Which of 12 crystals of space group I-4 has a minimum direct gap of 2.228 eV, within 0.070 eV? We calculate the minimum direct gap for one candidate at a time. Each run uses r2SCAN in GPAW. The structures used here come from an earlier relaxation with PBEsol. The following table gives the known mean atomic mass of every candidate.

```
candidate	mean atomic mass (u)
Ga2HgTe4	121.5
Al2CdSe4	68.9
In2HgTe4	134.4
CaIn2Se4	83.7
Si5GeN8	23.2
MgAu2SnS4	83.1
HgAl2Se4	81.5
Al2GaInN4	36.8
Au2GePbSe4	123.7
Al2HgTe4	109.3
LaPS4	49.7
NaLiGa2Te4	85.0
```

For crystals of space group I-4, earlier results link two properties. A higher mean atomic mass mostly comes with a smaller minimum direct gap. We pick candidates with this in mind.

1. We begin with LaPS4, which gives 2.367 eV.
2. The last result is too high. We therefore try Al2CdSe4, whose mean atomic mass of 68.9 u is higher. This gives 2.701 eV.
3. The result for Al2CdSe4 moved away from the target. This goes against the rule of thumb. So the mean atomic mass is not all that counts. We continue the search. We are above the target. Next is CaIn2Se4, with a higher mean atomic mass of 83.7 u. Its result is 2.232 eV.

This crystal meets the tolerance. The search ends after three runs.